**Screening crystals of two elements by their maximum zone-centre phonon frequency without LO shift**

Our goal is a maximum zone-centre phonon frequency without LO shift of 337.18 cm⁻¹, within 40.00 cm⁻¹, and the candidates are 13 crystals of two elements. Each is calculated separately with MACE-MPA-0 using MACE 0.3.16.

The mean atomic mass is already known for every candidate, and the table below lists it.

```
candidate           mean atomic mass (u)
MoP (WC type)                       63.5
SiO2 (Pna2_1)                       20.0
Ge3N4 (P6_3/m)                      39.1
CeB6 (Pm-3m)                        29.3
Mg7Ta (Fm-3m)                       43.9
CuIr (Cmmm)                        127.9
YPt3 (Cu3Au type)                  168.5
BaAu5 (P6/mmm)                     187.0
SrAl4 (I4/mmm)                      39.1
Al3Pt (Cu3Au type)                  69.0
MgSe (zinc blende)                  51.6
ZrTe (WC type)                     109.4
TiW4 (C2/m)                        156.6
```

Among crystals of two elements, a higher mean atomic mass has mostly gone together with a lower maximum zone-centre phonon frequency without LO shift in earlier results, and the search uses this to decide which candidate to try.

The search begins with BaAu5, which yields 125.79 cm⁻¹. That result is too low, so a crystal with a lower mean atomic mass comes next: YPt3, whose mean atomic mass is 168.5 u. It gives 180.09 cm⁻¹. A linear estimate from the last two results places the target at a mean atomic mass of roughly 115.0 u. Among those left, ZrTe, with 109.4 u, is nearest, and its result is 189.04 cm⁻¹. Being below the target, the result points toward a lower mean atomic mass, so we calculate Al3Pt (69.0 u) and find 320.08 cm⁻¹. This crystal is therefore the one the search was looking for.